Tuning the volume per atom of LiF (rock salt) through the strain along [001] under uniaxial stress

This study searches for the strain along [001] under uniaxial stress that brings the volume per atom of LiF (rock salt) to 7.89 Å³, to within 0.01 Å³, using r2SCAN calculations in VASP 6.6.1. Runs can be performed at 0, +1, +2 and +3 %, and at no settings in between.

A first calculation at +3 % returns 7.97 Å³. At this point the result is too high. It is known that stretching a crystal usually gives it more volume. This points the search toward +2 %, where the value is 7.93 Å³. A straight line through the last two runs reaches the target at about +1.0 %. The nearest available setting is +1 %, which gives 7.89 Å³. The value is close enough to the target, and the search ends after three runs.